Among 16 crystals that contain gallium, we look for a crystal whose band gap equals 2.457 eV within 0.100 eV. Each candidate is calculated in turn with PBEsol in VASP. Each candidate's mean atomic mass, known in advance, appears in the table below.

| candidate | mean atomic mass (u) |
|---|---|
| ZnGaAuSe3 (Cm) | 94.83 |
| Al2GaIn2P5 (C2) | 50.82 |
| TaGaO4 (I-4m2) | 52.44 |
| Mn6GaInC2 (Fm-3m) | 53.82 |
| GaB2P3 (I-4m2) | 30.71 |
| YSc4Ga2N7 (Cm) | 36.16 |
| Ga2Se3 (Imm2) | 75.27 |
| YGaIn2N4 (Pm) | 55.54 |
| AlGaBiP (Pmm2) | 84.16 |
| GaCuO2 (Cmmm) | 41.32 |
| TaGa2Ni (I4/mmm) | 94.77 |
| Al2Ga3As5 (Cm) | 63.77 |
| Sc3Al3GaBN8 (Pm) | 25.53 |
| GdGa8Ru4 (I4/mmm) | 86.10 |
| Ga5In2N7 (I-4m2) | 48.31 |
| GaIn3As4 (R3m) | 89.23 |

Among crystals that contain gallium, a higher mean atomic mass mostly goes with a smaller band gap in earlier results. We use this trend to choose the next candidate.

Starting with Al2Ga3As5, we find a band gap of 0.915 eV. To bring the value up, we select Sc3Al3GaBN8, whose mean atomic mass of 25.53 u is lower, and obtain 2.377 eV. This crystal meets the requirement, and no further candidates need checking.